Adjusting the biaxial strain in the (001) plane to bring AlGa2As3 (Imm2) to a target density

Search for the biaxial strain in the (001) plane that brings the density of AlGa2As3 (Imm2) to 4.632 g/cm³, within 0.007 g/cm³, using GFN1-xTB calculations in tblite 0.8.0. The available settings are -1.6, -0.8, 0, +0.8 and +1.6 %. No runs are possible between or beyond them.

Run 1, at 0 %, gives 4.666 g/cm³.

+0.8 % next, because the value is too high and stretching a crystal usually lowers its density. Result: 4.632 g/cm³. This is close enough to 4.632 g/cm³, so the search ends here, after two runs.